**Which pressure brings Zn2CdHgS4 (Cm) to the target lattice parameter a?**

Here we search for the pressure at which the lattice parameter a of Zn2CdHgS4 (Cm) equals 14.45 Å to within 0.01 Å, using Stillinger-Weber in LAMMPS. The settings we can compute are limited to 0, 1.5, 3 and 6 GPa.

The starting point is 0 GPa, with a result of 14.60 Å. With the value too high at this point, the physics helps: pressure usually shortens the lattice parameters. Following that, the next setting is 3 GPa, which gave 14.44 Å. That falls within the tolerance, which finishes the search after two runs. If we interpolate between the runs, the value of exactly 14.45 Å lies at about 2.81 GPa.